Which of 15 crystals of space group Fm-3m has a Debye temperature of 395.05 K, within 20.00 K? The Debye temperature is calculated with MACE-MPA-0 in MACE 0.3.16, one candidate at a time. Values of the mean nearest-neighbour distance, taken from earlier calculations, are listed for all candidates.

```
candidate  mean nearest-neighbour distance (Å)
Cr6Cu2CN                                  2.05
NaLaTi2O6                                 2.11
Ba2ZrRuO6                                 2.22
Sr2HfSiO6                                 2.03
Rb2TeBr6                                  3.00
PrMg3                                     3.21
Ti6AlSnC2                                 2.27
Cs2SnCl6                                  2.77
Co21Ni2B6                                 2.11
Sr7Ca                                     4.23
Ba2ZrPbO6                                 2.30
PaBa2YO6                                  2.38
Sr2AgIO6                                  2.16
SrCaSn2O6                                 2.21
TiSiPb2O6                                 2.05
```

Among crystals of space group Fm-3m, those with a larger mean nearest-neighbour distance have mostly had a lower Debye temperature in earlier results, and the search uses this.

Sr7Ca is calculated first and gives 145.50 K.

The value falls short of the target, so the next candidate has a smaller mean nearest-neighbour distance. PrMg3, at 3.21 Å, gives 307.19 K.

Drawing a straight line through the two most recent results points to a mean nearest-neighbour distance of roughly 2.66 Å. Among the candidates left, Cs2SnCl6 lies closest, at 2.77 Å, and its calculation returned 139.04 K.

The rule of thumb fails for Cs2SnCl6, whose result lies further from the target. The mean nearest-neighbour distance is not the only factor. Since the result is below the target, Sr2HfSiO6 is chosen next for its smaller mean nearest-neighbour distance of 2.03 Å. Its result is 598.71 K.

The last two results, joined by a straight line, suggest a mean nearest-neighbour distance of about 2.36 Å. The nearest candidate still available is PaBa2YO6 at 2.38 Å. It gives 385.95 K.

The result is within the tolerance. This crystal is the one sought, found after five runs.